## Finding the biaxial strain in the (11-20) plane that sets the density of KNbO3 (R3m)

Which biaxial strain in the (11-20) plane brings the density of KNbO3 (R3m) to 4.848 g/cm³ within 0.010 g/cm³? Runs with WC in SIESTA answer this. We can only run the calculations at -4.5, -3, -1.5 and 0 %.

At 0 %, the first run gives 4.663 g/cm³. Because stretching a crystal usually lowers its density, a result that is too low calls for a move toward -1.5 %. That run gives 4.751 g/cm³. A straight line through the last two points gives about -3.2 %. The nearest available setting is -3 %. It yields 4.846 g/cm³. The run at -3 % gives 4.846 g/cm³, which meets the target of 4.848 g/cm³. In all, three runs were needed.